This search looks for the pressure that gives MgAl2O4 (spinel) a lattice parameter a of 8.106 Å. The tolerance is 0.003 Å. Each run uses PBEsol in VASP 6.6.1. Only 0, 1.5, 3 and 4.5 GPa can be used. Other settings are not available for runs.

The first run is at 4.5 GPa. It gives 8.045 Å. The value so far is too low. It is known that pressure usually shortens the lattice parameters. The next setting is therefore 1.5 GPa. It gives 8.085 Å. A straight line through the last two runs reaches the target at about −0.1 GPa. The nearest available setting is 0 GPa. It gives 8.106 Å. This lies within the tolerance. The search took three runs.